Selecting one of the crystals that contain scandium by its effective electron mass

Among 10 crystals that contain scandium, we look for an effective electron mass of 0.275 mₑ. A deviation of up to 0.030 mₑ is accepted. Candidates are calculated one by one with r2SCAN, using VASP 6.6.1. From earlier calculations, the band gap of each candidate is known:

\begin{tabular}{lrr}
\hline
candidate & structure & band gap (eV) \\
\hline
ScAlCdTe2S2 & C2 & 2.020 \\
YSc2AlN4 & I-4m2 & 0.830 \\
Sc2Ti2O7 & Fd-3m & 2.807 \\
Y2ScAl8InN12 & Cm & 3.261 \\
Sc3C2Cl & P-3m1 & 0.809 \\
YSc3AlN5 & Cm & 0.662 \\
KScHf2O6 & Pmm2 & 4.201 \\
ScBiO3 & P-3m1 & 2.172 \\
LaYSc2O6 & P4/mmm & 3.041 \\
LaScO3 & cubic perovskite & 3.269 \\
\hline
\end{tabular}

We use a trend from earlier results. In crystals that contain scandium, the effective electron mass is mostly larger when the band gap is larger. We start with LaScO3. The result is 0.720 mₑ. Since the result is too high, we choose a crystal with a smaller band gap. This is ScAlCdTe2S2, at 2.020 eV. Its result is 0.876 mₑ. For ScAlCdTe2S2, the value moved the wrong way. The band gap alone does not decide the result. We continue. Since the result is too high, we choose a crystal with a smaller band gap. This is YSc3AlN5, at 0.662 eV. Its result is 0.299 mₑ. That matches the target. The search stops here.